A target formation energy and where to find it among crystals of space group I-42m

The goal is a formation energy of −0.2862 eV/atom, within 0.0500 eV/atom, found among 10 crystals of space group I-42m. The formation energy of each candidate is calculated in turn with r2SCAN in the unnamed code.

The candidates and their known mean atomic mass are as follows.

| candidate | mean atomic mass (u) |
|---|---|
| Au2HgSiTe4 | 141.6 |
| Be2AlCuS4 | 29.6 |
| KGe2BiO6 | 48.9 |
| VAg3O4 | 54.8 |
| W3P | 145.6 |
| Cu2HgSnTe4 | 119.6 |
| KMg2GaS4 | 35.7 |
| Cu3AsS4 | 49.2 |
| ZrZnCu2Se4 | 74.9 |
| ZnAu2SnS4 | 88.3 |

Among crystals of space group I-42m, a higher mean atomic mass has mostly gone with a higher formation energy in earlier results. That guides the choice here.

We start with W3P and get −0.1109 eV/atom. That is too high, so next is a crystal with a lower mean atomic mass. This is Au2HgSiTe4, at 141.6 u, and it gives −0.0702 eV/atom. The rule of thumb fails for Au2HgSiTe4, whose result moved away from the target. The mean atomic mass is clearly not the whole story. Since the result is too high, we turn to Cu2HgSnTe4, which has a lower mean atomic mass (119.6 u). It gives −0.1905 eV/atom. Drawing a straight line through the last two results, the target should lie near a mean atomic mass of 102.1 u. The closest remaining candidate is ZnAu2SnS4 (88.3 u), which gave −0.3174 eV/atom. This is the one. No further candidates are needed.